Problem: which of the 11 films with (11-20) faces has an electron affinity of 3.92 eV, to within 0.03 eV? The electron affinity is calculated with WC in PySCF 2.15.1, one candidate at a time. The geometries used here come from relaxations with PBE.

Earlier calculations give the band gap of each candidate, listed below.

<table>
<tr><th>candidate</th><th>crystal structure</th><th>film</th><th>band gap (eV)</th></tr>
<tr><td>AlBAs2(11-20)</td><td>–</td><td>9 Å, As at the surface</td><td>0.382</td></tr>
<tr><td>InP(11-20)</td><td>wurtzite</td><td>8.4 Å</td><td>1.416</td></tr>
<tr><td>Al5B5As8P2(11-20)</td><td>–</td><td>9 Å, P at the surface</td><td>0.340</td></tr>
<tr><td>Al2In2SbP3(11-20)</td><td>–</td><td>8 Å, Sb at the surface</td><td>1.294</td></tr>
<tr><td>AlInSbP(11-20)</td><td>P3m1</td><td>6.4 Å</td><td>0.301</td></tr>
<tr><td>Hg2TeSe(11-20)</td><td>P3m1</td><td>9.1 Å</td><td>0.842</td></tr>
<tr><td>CsKBr2(11-20)</td><td>R-3m</td><td>5.0 Å</td><td>4.180</td></tr>
<tr><td>InBP2(11-20)</td><td>P3m1</td><td>3.7 Å</td><td>0.867</td></tr>
<tr><td>AlInP2(11-20)</td><td>R3m</td><td>6.1 Å</td><td>0.585</td></tr>
<tr><td>Cd2TeSe(11-20)</td><td>P3m1</td><td>9.1 Å</td><td>1.450</td></tr>
<tr><td>Al5B5Sb2As8(11-20)</td><td>–</td><td>9 Å, Sb at the surface</td><td>0.380</td></tr>
</table>

Earlier results for films with (11-20) faces show that those with a larger band gap mostly have a smaller electron affinity. This guides the choice. Starting with AlInSbP(11-20), the calculated electron affinity is 4.70 eV. Too high. We therefore take InP(11-20), whose band gap is larger (1.416 eV), and obtain 4.01 eV. A straight line through the last two results puts the target at a band gap of about 1.561 eV. Of those left, Cd2TeSe(11-20) is nearest (1.450 eV) and gives 3.93 eV. This crystal therefore meets the requirement, which ends the search.